### Adjusting the pressure until Pd4SiGe3 (Pm) has the required density

The question is which pressure gives Pd4SiGe3 (Pm) a density of 9.50 g/cm³, to within 0.05 g/cm³. I answered it with PBEsol calculations in GPAW 26.7.0. Runs are only available at 0, 5, 10 and 20 GPa.

A first run at 0 GPa gives 8.99 g/cm³. The value is too low, and since pressure raises the density, the next run uses 5 GPa. It gives 9.26 g/cm³.

The last two runs, joined by a straight line, put the target near 9.4 GPa. The closest available, 10 GPa, gives 9.51 g/cm³. This is within the tolerance, and the search is done.